### Searching among crystals that contain germanium for a given shear modulus

The goal is a shear modulus of 28 GPa, to within 4 GPa, among 12 crystals that contain germanium. Candidates are calculated one after another with CHGNet 0.3.0 in the chgnet package.

Table: mean nearest-neighbour distance of each candidate, from earlier calculations.

```
candidate         structure  mean nearest-neighbour distance (Å)
Ca2TiGeO6            P4/mmm                                2.055
SiGe3C4               P-43m                                1.937
ZnCu2GeS4             I-42m                                2.301
Mg2Ge          antifluorite                                2.781
Si5Ge3                 Amm2                                2.391
GeO2                 rutile                                1.899
Fe3Ge            Cu3Au type                                2.546
CsGeI3     cubic perovskite                                3.258
GeSnO4                 Cmmm                                1.953
Ge7Sn                 P-43m                                2.524
Ti3GeS4O              P-6m2                                2.220
GeO2               P4_12_12                                1.764
```

Among crystals that contain germanium, a larger mean nearest-neighbour distance has mostly gone with a lower shear modulus in earlier results, and the search uses this.

Si5Ge3 comes first and gives 7 GPa.

The result is below the target. We move to a smaller mean nearest-neighbour distance and take Ti3GeS4O (2.220 Å), which gives 22 GPa.

From the last two results, a linear estimate puts the target near a mean nearest-neighbour distance of 2.152 Å. The next candidate is therefore Ca2TiGeO6, with 2.055 Å. It gives 97 GPa.

No crystal was found. Judging by the results and the search rule, the mean nearest-neighbour distance should lie between 2.055 Å and 2.220 Å, yet every remaining candidate falls outside this interval. Closest was Ti3GeS4O, with 22 GPa.